Using VASP with mBJ, we search for the biaxial strain in the (11-20) plane at which the minimum direct gap of Al5GaN6 (P31m) equals 4.68 eV within 0.02 eV. Structural relaxation was done beforehand, with PBE. Calculations are possible at -2, -1, 0, +1 and +2 %, but not at any setting in between.

The first run, at 0 %, gives 4.77 eV.

Since the value is too high and one run cannot indicate the direction, we try +2 % next. This gives 4.47 eV.

A straight line through the last two runs reaches the target at about +0.6 %. The nearest available setting is +1 %, which gives 4.67 eV.

This result is close enough to the target, so no further runs are needed.

The following table gathers the runs described above, listed in the order they were done.

| strain (%) | minimum direct gap (eV) |
|---|---|
| 0 | 4.77 |
| 2 | 4.47 |
| 1 | 4.67 |